### Looking through crystals of space group P-62m that contain nitrogen for the shear modulus we are after

The search runs over 8 crystals of space group P-62m that contain nitrogen. The target shear modulus is 184 GPa, within 1 GPa. One candidate at a time gets a PET-MAD-S 1.6 calculation in UPET 0.3.1. The table below lists the formation energy for each candidate. These values come from earlier calculations.

```
candidate   formation energy (eV/atom)
TaNb4VN6                        -1.351
TaN                             -1.299
W2MoN3                          -0.280
Ta5NbN6                         -1.307
Hf3TiMo2N6                      -1.401
Hf3Ti2MoN6                      -1.677
ZrHf5N6                         -1.922
Ta2WN3                          -1.025
```

For crystals of space group P-62m that contain nitrogen, a higher formation energy mostly goes with a lower shear modulus. That is what earlier results show. So it guides which candidate we pick.

The search begins with TaN. Its shear modulus is 175 GPa.

Too low. We move to Hf3TiMo2N6, whose formation energy is lower at -1.401 eV/atom. That gives 184 GPa.

This meets 184 GPa within the tolerance. So the search has found its crystal.